At what biaxial strain in the (001) plane does the band gap of Ga5As4P (I-4) reach 2.019 eV, within 0.020 eV? Calculations with PBE0 in VASP 6.6.1 are used to answer this. The crystal structures were relaxed beforehand with PBE. Calculations are available only at -1.5, -0.75, 0, +0.75 and +1.5 %.

At 0 %, the first run yields 1.927 eV. This is too low, and one run does not show in which direction to go, so a second run is made at -0.75 %. It gives 1.976 eV. A straight line through the last two runs reaches the target at about -1.41 %. The nearest available setting is -1.5 %, which gives 2.021 eV. The result lies within the tolerance, so the search stops here.